For Ta3Si2Ge4 (C222), we look for the share of Ta replaced by Hf at which the density equals 9.668 g/cm³ within 0.050 g/cm³. Each run uses rev-vdW-DF2 in CP2K. The setting must come from the list 0, 33.3, 66.7 and 100 %, as these are the only values at which a run is possible.

At 100 %, the starting point, the calculation yields 9.287 g/cm³.

The search begins at one end of the available settings. The result lies below the target, which points the search inward. The run with 66.7 % follows and gives 9.658 g/cm³.

Here the result reaches the target of 9.668 g/cm³ within the tolerance, and the search ends.